### Selecting a crystal from crystals of space group P4/mmm by its shear modulus

The target is a shear modulus of 6.17 GPa, within 1.00 GPa, and the candidates are 10 crystals of space group P4/mmm. Calculations with PET-MAD-S 1.6 in UPET 0.3.1 are run for one candidate after another. Before the search begins, the volume per atom of each candidate is taken from earlier calculations and listed in the table that follows.

```
candidate   volume per atom (Å³)
Ti3Cu2W                   14.849
CsGeI2F                   33.214
Cs2AgAsBr6                33.063
NaCuI2                    27.547
TiNb3                     17.927
SrCaAsBr                  29.409
InAuPd2                   16.717
CdHgTeS                   24.743
ZrNbN2                    11.494
NaSnIBr2                  40.998
```

The choice of candidates is guided by earlier results for crystals of space group P4/mmm: there, a larger volume per atom mostly comes with a lower shear modulus.

The first calculation is for Cs2AgAsBr6. Its shear modulus comes out as 12.26 GPa. To bring the value down, the next candidate should have a larger volume per atom. The choice is CsGeI2F, at 33.214 Å³, which gives 14.53 GPa. The calculation for CsGeI2F did not follow the rule of thumb and moved away from the target. This means the volume per atom does not account for everything, and further candidates are tried. Since the value is too high, a candidate with a larger volume per atom is chosen next. This is NaSnIBr2, whose volume per atom is 40.998 Å³, and its result is 6.56 GPa. This crystal is the one that was looked for, so the search ends here.